## Adjustment of share of S replaced by Se to reach a set lattice parameter a for SiS2 (CdI2 type)

For SiS2 (CdI2 type), the share of S replaced by Se giving a lattice parameter a of 3.4620 Å, to within 0.0100 Å, was sought through a series of calculations with HSE06+D3 in VASP. Calculations could be carried out only at 0, 25, 50, 87.5 and 100 %.

A first calculation at 50 % yielded 3.3565 Å. The result fell short of the target, but one run alone did not indicate the direction. A second run at 100 % gave 3.4577 Å. This lay within the tolerance, and no further settings were tried.